### Mean nearest-neighbour distance of Li2HfO3 (C2/m) as a function of thickness of a film with (100) faces

The task is to determine the thickness of a film with (100) faces that brings the mean nearest-neighbour distance of Li2HfO3 (C2/m) to 1.986 Å, allowing a deviation of 0.005 Å. Each run is an LDA calculation in Quantum ESPRESSO. Consider only 4.7, 9.3, 14 and 18.7 Å, since runs at any other setting are not possible here.

The first run, at 4.7 Å, gives 2.066 Å. At the outermost setting the value is too high. The remaining candidates all lie on one side, and the next is 14 Å. This run gives 1.972 Å. We next take 9.3 Å, between 4.7 Å and 14 Å, whose results enclose the target. It gives 1.985 Å. The tolerance is satisfied, and the search is complete.

The complete sequence of runs is summarized below.

```
thickness (Å)  mean nearest-neighbour distance (Å)
4.7                                          2.066
14                                           1.972
9.3                                          1.985
```